This search looks for the biaxial strain in the (0001) plane that gives Zn2GaIn3O8 (R-3m) a minimum direct gap of 1.825 eV, with a tolerance of 0.020 eV. All runs use r2SCAN in VASP 6.6.1. The available settings are limited to -2.4, -1.2, 0, +1.2 and +2.4 %.

At −1.2 %, the first result is 2.139 eV. Since the value is too high and its trend unknown, the next run goes to +1.2 % and gives 1.956 eV.

By a straight line through the two latest values, the target lies at about +2.9 %. At +2.4 %, the nearest setting, the result is 1.837 eV. This is within the tolerance. The search ends after three runs.